**Target volume per atom of Ag (hcp): search over biaxial strain in the (0001) plane**

Sought: the biaxial strain in the (0001) plane that gives Ag (hcp) a volume per atom of 16.63 Å³, within 0.04 Å³. All runs were made with r2SCAN in VASP 6.6.1. No settings other than -3.6, -2.4, -1.2 and 0 % were considered in the calculations.

The first run, at 0 %, gives 17.37 Å³. The next run used -1.2 %, which gave 17.13 Å³. This setting was chosen on the side indicated by physics, since stretching a crystal usually gives it more volume and the preceding value was too high. The target is estimated at about -3.7 % by a straight line through the two latest runs. The nearest setting that can be used is -3.6 %, and it gives 16.63 Å³. This value lies within the tolerance, so the search was concluded after three runs.